## Which of the crystals of four elements reaches a target mean nearest-neighbour distance

Calculations with CHGNet 0.3.0, run in the chgnet package, are made one candidate at a time to find which of 12 crystals of four elements reaches a mean nearest-neighbour distance of 1.99 Å, within 0.02 Å.

Already available for all candidates is the mean atomic mass, shown in the table.

| candidate | mean atomic mass (u) |
|---|---|
| Sc2GeTe2Se2 (Imm2) | 82 |
| CaCdCo4O8 (F-43m) | 37 |
| LaAl2BiO6 (I-42m) | 50 |
| Sc2AlIn2N5 (C2/m) | 42 |
| HfTiV2O8 (P2) | 38 |
| Ni3GeS4O (P-6m2) | 44 |
| HfTiV2O8 (C222) | 38 |
| CdCo4HgO8 (F-43m) | 48 |
| V2W3C2N3 (Pm) | 72 |
| CdCu2SnS4 (I-4) | 61 |
| ZrSiGeO6 (P2) | 32 |
| Cu2HgSnS4 (I-4) | 72 |

The choice here is guided by earlier results for crystals of four elements: a higher mean atomic mass mostly comes with a larger mean nearest-neighbour distance. Calculating Cu2HgSnS4 first gives a mean nearest-neighbour distance of 2.37 Å. To bring the value down, the search moves to a lower mean atomic mass. With 48 u, CdCo4HgO8 is chosen, and it gives 1.99 Å. That matches the target of 1.99 Å, so this is the crystal that was sought.